Finding the pressure that gives FeCo2Te4 (C2/m) its target net spin moment per atom

The question for FeCo2Te4 (C2/m) is at which pressure its net spin moment per atom reaches 0.10 μB, within 0.01 μB. We answer it with PBE calculations in VASP. Keep in mind that the calculations can only be done at 0, 2.5, 5 and 10 GPa.

We start at 0 GPa and get 0.20 μB. Too high at the very first setting, which was already at the edge of the range. So the search can only continue on one side, and 5 GPa is the next stop. It returns 0.14 μB. A linear estimate from the last two points puts the target near 8.3 GPa, so we run the closest setting, 10 GPa, and get 0.10 μB. That result is within the tolerance, which wraps up the search after three runs.